For Na3ICl2 (P-3m1), we searched for the biaxial strain in the (0001) plane at which the band gap equals 3.63 eV to within 0.01 eV, using MS2 as implemented in GPAW 26.7.0. All structures were taken from an earlier relaxation with PBE. The setting can take only the values 0, +0.8, +1.6 and +2.4 %, and no other values were available for the calculations.

The search begins at +2.4 %, with a result of 3.72 eV. Because the first run was made at an extreme setting and its value came out too high, the search can move in one direction only. With +1.6 %, the result is 3.68 eV. Fitting a straight line to the last two points gives an estimate of about +0.60 %. The next run is at the nearest available setting, +0.8 %, and gives 3.64 eV. This is within the tolerance of the target, and the search ends here.